### Tuning the width of the top valence band of CdSe (wurtzite) by pressure

The aim is to find the pressure at which CdSe (wurtzite) has a width of the top valence band of 1.44 eV, within 0.03 eV. Method: PBE in the unnamed code. Calculations can be done at -2, -1, 0, 0.9, 2.1, 4.5, 9, 15, 22.5 and 30 GPa and at no other setting.

The search starts at 0 GPa, with a result of 1.56 eV. That is too high, and one run does not show which way to go. A second run at 9 GPa gives 2.01 eV. A linear estimate from the last two runs puts the target near -2.40 GPa. The closest setting, -2 GPa, gives 1.42 eV. Close enough to the target. Search finished after three runs.